The task is to find the biaxial strain in its plane at which HfSeO (single layer) has a band gap of 1.265 eV, to within 0.010 eV. The calculations use rVV10 in Quantum ESPRESSO. The data set covers the settings 0, +0.5, +1 and +2 % and no others.

Run one is made at 0 %. It gives 1.198 eV. Run one used an extreme setting and fell short of the target. With only one direction left to try, +0.5 % came next and gave 1.261 eV. This is within the tolerance, so the search ends here.